A crystal with the target longitudinal speed of sound among crystals that contain aluminium

Which of 12 crystals that contain aluminium has a longitudinal speed of sound of 3.2 km/s, within 0.3 km/s? To answer this, I calculated the longitudinal speed of sound of one candidate after another with PBEsol+D3 in SIESTA.

Each candidate's mean atomic mass is known in advance, as shown in the table below.

| candidate | mean atomic mass (u) |
|---|---|
| AlCuO2 (R-3m) | 31 |
| AlInBiP (P3m1) | 95 |
| InAlN2 (P-4m2) | 42 |
| Ga3AlAs4 (P-43m) | 67 |
| AlInSbP (P3m1) | 74 |
| AlN (rock salt) | 20 |
| AlN (NiAs type) | 20 |
| AlGaIn2O6 (P-6m2) | 42 |
| AlN (wurtzite) | 20 |
| AlGaTl2Se4 (I-42m) | 103 |
| Al3AsP2 (Imm2) | 36 |
| AlTlSe2 (I4/mcm) | 97 |

Earlier results for crystals that contain aluminium show that those with a higher mean atomic mass mostly have a lower longitudinal speed of sound. I used this to guide the choice of the next candidate.

Starting with AlCuO2, I obtain 7.3 km/s. The value is above the target. Moving to a higher mean atomic mass, I calculated AlInSbP, whose mean atomic mass is 74 u, and found 4.7 km/s. From a linear estimate based on the last two results, the target corresponds to a mean atomic mass near 99 u. The closest remaining candidate is AlTlSe2, with 97 u. Its result is 3.1 km/s. With this result, the crystal meets the target value 3.2 km/s, and no further candidates were needed.